Which of 14 crystals that contain selenium has a volume per atom of 18.0 Å³, to within 0.5 Å³? To find out, the volume per atom is calculated for one candidate at a time with LAK in VASP.

For every candidate, the mean atomic mass is known in advance:

```
candidate	structure	mean atomic mass (u)
BeSeO4	I-4	25
IrSbSe	P2_13	131
Y2SeO2	P-3m1	58
CsLuSeS	P2/m	105
Sr2SeS	P4/mmm	72
Cd2SeS	P3m1	84
Be3CdSe4	P-43m	57
Ca3SeO2	P-3m1	39
Sr3SeO2	P-3m1	62
Pb4Te3Se	Pm-3m	161
Ba3SeO2	P-3m1	87
InAgSeS	I2_12_12_1	83
KTaSe3	cubic perovskite	91
Ir3Te5Se	Cm	144
```

Earlier results for crystals that contain selenium show that those with a higher mean atomic mass mostly have a larger volume per atom as well, which helps to guide the choice.

First up is Ba3SeO2: its volume per atom comes out at 26.5 Å³.

To bring the value down, the next choice has a lower mean atomic mass: Ca3SeO2, at 39 u, giving 17.7 Å³.

This crystal is the one the search set out to find.